## Tuning the volume per atom of LiZnP (half-Heusler) through the share of P replaced by As

The aim of this part of the work was to locate the share of P replaced by As for which the volume per atom of LiZnP (half-Heusler) equals 15.991 Å³ within a tolerance of 0.080 Å³. The calculations were carried out with SCAN in GPAW 26.7.0. Since runs are possible only at 0, 25, 50, 75 and 100 %, the answer is restricted to these values.

We began at 50 %, where the calculation yields 16.179 Å³. With the value above the target and only one run available, we probed the dependence with a calculation at 0 %, which gives 15.371 Å³. As the target is bracketed by 0 % and 50 %, we next calculated at 25 %, which lies between them, and found 15.773 Å³. Between the neighbouring settings 25 % and 50 % the result passes the target of 15.991 Å³, yet neither setting gives a value within the tolerance, so the search concluded without a match. The nearer result belongs to 50 % (16.179 Å³), and interpolating linearly suggests the target would be met at about 38 %.